Here we want to know what number of layers brings the band gap of BN (P-6m2) to 4.683 eV, within a tolerance of 0.020 eV. Each step is a calculation with PBE using Quantum ESPRESSO. Before these calculations, the crystal structures had been relaxed with rev-vdW-DF2. In this tutorial, the only settings we can run are 1, 2, 3 and 4 layers.

As a first run, we take 4 layers. This gives 4.365 eV. Because we started at an extreme setting and the result was too low, there is only one direction left to go. Next comes 2 layers, which gives 4.490 eV. The direction was right, yet the step was too small. Going on to 1 layer gives 4.682 eV. We are now within the tolerance, which ends the search after three runs.